Shear modulus screening of crystals of space group Pm-3m

We calculate the shear modulus of 12 crystals of space group Pm-3m one by one with PET-OMAD-S in UPET until one lands within 6 GPa of 43 GPa. The table below lists the mean nearest-neighbour distance of each candidate from earlier calculations.

\begin{tabular}{lr}
\hline
candidate & mean nearest-neighbour distance (Å) \\
\hline
ZrV3C4 & 2.1387 \\
La4Te3S & 3.1248 \\
MgNi3C & 2.0422 \\
ZrNb3C4 & 2.2502 \\
Na8S3O & 2.6223 \\
Zr3TiN4 & 2.2409 \\
ZrHf3N4 & 2.2550 \\
Ca3GeN & 2.5733 \\
KNa3H4 & 2.5291 \\
LaSc3P4 & 2.7426 \\
LaSc3As4 & 2.8225 \\
ZrTa3C4 & 2.2434 \\
\hline
\end{tabular}

Within crystals of space group Pm-3m, a larger mean nearest-neighbour distance mostly means a lower shear modulus, as earlier results show. This trend steers the selection. The first calculation, for MgNi3C, returns a shear modulus of 74 GPa. That is too high, so the next candidate has a larger mean nearest-neighbour distance: Zr3TiN4, at 2.2409 Å. It gives 135 GPa. The value for Zr3TiN4 goes the wrong way despite its mean nearest-neighbour distance. The rule of thumb has limits, and the search carries on. To bring the value down, we pick a crystal with a larger mean nearest-neighbour distance, LaSc3P4 at 2.7426 Å. It gives 41 GPa. This crystal meets the target of 43 GPa, so the search ends after three runs.